Control of the in-plane stress of ZrHf2TiO8 (I-4) through the biaxial strain in the (100) plane

At what biaxial strain in the (100) plane does the in-plane stress of ZrHf2TiO8 (I-4) come to −3.872 GPa, within 0.700 GPa? Calculations with CHGNet 0.3.0+D3(BJ) in the chgnet package provide the answer. I could run the calculations only at the following settings: -2.4, -1.2, +1.2 and +2.4 %.

The starting point was +1.2 %, where the value came out as 1.740 GPa.
The last result was too high, and because more stretching needs more tensile stress, the following run used −2.4 %. It returned −8.640 GPa.
The last two runs, joined by a straight line, point to about −0.7 %. I therefore calculated at −1.2 % and obtained −3.693 GPa.
The result meets the target of −3.872 GPa within the tolerance, which ended the search after three runs.